### Matching the minimum direct gap of InAlN2 (P3m1) to a target through the strain along [0001] under uniaxial stress

Question: which strain along [0001] under uniaxial stress gives InAlN2 (P3m1) a minimum direct gap of 0.703 eV, to within 0.010 eV? Runs with Quantum ESPRESSO at the WC level settle it. Runs are available only at -1, 0, +1 and +2 %.

First result: 0.866 eV, at 0 %. The value is too high. With only one point, the direction is unclear, so we try +1 %, which gives 0.786 eV.

A linear estimate from the last two runs puts the target at about +2.0 %, so we run the closest setting, +2 %, and get 0.700 eV. The target, 0.703 eV, is met within tolerance, and the search ends.